Among 12 crystals that contain nickel, one with a density of states near the Fermi level of 1.06 states/eV per atom, within 0.04 states/eV per atom, is to be found. Candidates are calculated one by one with PBE+D2 in Quantum ESPRESSO 7.5. The atomic positions and cell shapes come from an earlier relaxation with PBEsol.

We already know the mean atomic mass of all candidates:

| candidate | structure | mean atomic mass (u) |
|---|---|---|
| ScNiO3 | P4mm | 30 |
| FeCoNiPd | Pmmm | 70 |
| CoNiSi4 | R-3m | 38 |
| Ni2CuRu | R3m | 71 |
| CrNi4 | I4/m | 57 |
| Al2NiRu | Cmmm | 53 |
| CoNi2Cu | R3m | 60 |
| GaNi3 | Cu3Au type | 61 |
| Ni3P | Cu3Au type | 52 |
| VNi3 | I4/mmm | 57 |
| NbNi4 | I4/m | 66 |
| FeCoNi2 | R-3m | 58 |

We can be guided by a trend seen before in crystals that contain nickel: those with a higher mean atomic mass mostly have a higher density of states near the Fermi level. We start with Ni3P. The calculation gives 0.97 states/eV per atom. This is too low, so we turn to a crystal with a higher mean atomic mass: Al2NiRu, with 53 u. It gives 0.24 states/eV per atom. Contrary to the rule of thumb, Al2NiRu takes us further from the target. Other factors besides the mean atomic mass must play a role, and we carry on. We are below the target, so we move to Ni2CuRu, with a higher mean atomic mass of 71 u. Its result is 1.28 states/eV per atom. From a straight line through the last two results we estimate a mean atomic mass of 67 u. The nearest candidate left is NbNi4, with 66 u, giving 1.08 states/eV per atom. We have found the crystal we were looking for, which ends the search.